Task: find which of 9 crystals that contain rubidium has a volume per atom of 20.30 Å³, within 0.20 Å³. The volume per atom is calculated for one candidate at a time with PBE+U in SIESTA.

The following table gives the mean atomic mass of every candidate, known in advance.

| candidate | mean atomic mass (u) |
|---|---|
| CsRbMnF6 (F-43m) | 43.0 |
| Rb3MnF6 (I4/mmm) | 42.5 |
| Rb2NiF6 (Fm-3m) | 38.2 |
| Rb2LiFeF6 (P-3m1) | 34.8 |
| RbKNiF6 (F-43m) | 33.0 |
| Rb3CrF6 (I4/mmm) | 42.2 |
| CsRbMnHgF6 (P4_2/mmc) | 58.8 |
| Rb3YF6 (I4/mmm) | 45.9 |
| Rb3RuF6 (I4/mmm) | 47.1 |

In earlier results on crystals that contain rubidium, mean atomic masses and volumes per atom mostly rise together, a higher mean atomic mass going with a larger volume per atom. The search relies on this.

1. Run 1: Rb2LiFeF6, giving 16.27 Å³.
2. To raise the result, Rb3RuF6 is tried, with a higher mean atomic mass of 47.1 u. It gives 20.34 Å³.

The search stops here, since this crystal matches 20.30 Å³.